# The pressure that gives Si3Ge (P3m1) a chosen lattice parameter c

The question here is at which pressure the lattice parameter c of Si3Ge (P3m1) reaches 6.4000 Å, within 0.0020 Å. It is answered with SevenNet-l3i5 calculations in SevenNet 0.13.0. Calculations for this entry are available only at 0, 0.5, 1 and 2 GPa.

The first run, at 0 GPa, gives 6.4263 Å. Given that pressure usually shortens the lattice parameters, a result that is too high calls for a move toward 1 GPa. The run there gives 6.4009 Å. This meets the target of 6.4000 Å within the tolerance, and the search is complete.